Choosing the biaxial strain in the (100) plane for a wanted minimum direct gap of Al5GaP6 (Cm)

Target: a minimum direct gap of 1.60 eV for Al5GaP6 (Cm), within 0.02 eV. The biaxial strain in the (100) plane is varied in PBEsol runs with ABINIT. Runs are possible only at 0, +1, +2 and +3 %.

At +1 %, the first run gives 1.75 eV. Too high. One run gives no direction, so the second is at +3 %, giving 1.47 eV. The linear estimate from the last two runs is about +2.1 %, so the next run is at +2 %, the nearest setting: 1.61 eV. That is close enough to the target of 1.60 eV, and the search stops after three runs.